The search covers 9 films that contain gallium. Target: an electron affinity of 4.33 eV, within 0.07 eV. Each candidate is calculated in turn, with RPBE in GPAW. The geometries are PBEsol-relaxed.

Earlier calculations supply the band gap for each candidate. The table below gives them.

\begin{tabular}{lrrr}
\hline
candidate & crystal structure & film & band gap (eV) \\
\hline
Sc2GaN3(10-10) & P-3m1 & 10.8 Å & 1.13 \\
AlGa3O6(100) & – & 12 Å, Al at the surface & 2.60 \\
Al2Ga4SbAsP4(11-20) & – & 8 Å, As at the surface & 1.04 \\
Al2Ga4BiSbP4(11-20) & – & 8 Å, Bi at the surface & 0.91 \\
GaAlP2(11-20) & R3m & 5.8 Å & 0.50 \\
GaInN2(010) & Cm & 6.7 Å & 1.00 \\
AlGa2AsP2(11-20) & P3m1 & 5.9 Å & 0.40 \\
GaAlN2(001) & – & 8 Å, Al at the surface & 2.37 \\
AlGa3In2N6(10-10) & P31m & 14.8 Å & 1.34 \\
\hline
\end{tabular}

Among films that contain gallium, a larger band gap mostly goes with a smaller electron affinity. Earlier results show this. The choice of candidate follows it.

The search starts with GaAlN2(001). The result is 2.41 eV.

The result is too low. Next is GaAlP2(11-20), with a smaller band gap (0.50 eV). It gives 5.00 eV.

Linear estimate for the band gap: about 0.98 eV. Nearest remaining candidate: GaInN2(010), at 1.00 eV. Result: 4.37 eV.

This crystal fits the requirement. No further candidates are needed.